The aim is the biaxial strain in the (001) plane at which FeCoCuPd (Pmmm) has a density of 9.74 g/cm³, to within 0.03 g/cm³. Calculations use PBEsol in VASP 6.6.1. Runs are restricted to -3, -1.5, 0, +1.5 and +3 %, and the search is confined to these settings.

At 0 %, the first calculation gives 9.79 g/cm³. It is known that stretching a crystal usually lowers its density. Because the current value is too high, the next run used +3 % and obtained 9.53 g/cm³.

The target lies between the results at 0 % and +3 %, so +1.5 % comes next. It gives 9.65 g/cm³. No setting reaches the target. The neighbouring settings 0 % and +1.5 % bracket 9.74 g/cm³, but neither result is within the tolerance. The closer one is 0 %, at 9.79 g/cm³, and a straight line between the two results would reach the target at about +0.5 %.